## Crystals that contain magnesium: search by volume per atom

Among 11 crystals that contain magnesium, one with a volume per atom of 30.319 Å³ (tolerance 0.800 Å³) is wanted. Candidates are calculated singly with PW91 in SIESTA.

Known values of the mean atomic mass for the candidates:

\begin{tabular}{lrr}
\hline
candidate & structure & mean atomic mass (u) \\
\hline
Mg4Se3S & R3m & 46 \\
MgCdTeS & P3m1 & 74 \\
MgO & P4\_2/mnm & 20 \\
Mg4CdS5 & R3m & 37 \\
KMgSb & P4/nmm & 62 \\
Mg5Zn3O8 & R3m & 28 \\
Mg2Ge & antifluorite & 40 \\
MgCd4Te2Se3 & R3m & 97 \\
MgZn2N2 & P-3m1 & 37 \\
Mg3CdO4 & Cm & 31 \\
MgSc2Al & Heusler & 35 \\
\hline
\end{tabular}

Earlier results for crystals that contain magnesium show that those with a higher mean atomic mass mostly have a larger volume per atom. This guides the choice of the next candidate.

The first candidate is MgSc2Al, with a volume per atom of 20.936 Å³.

Too low. The next candidate, MgCdTeS, has a higher mean atomic mass of 74 u and gives 30.049 Å³.

With this result, the sought crystal is found and the search is complete.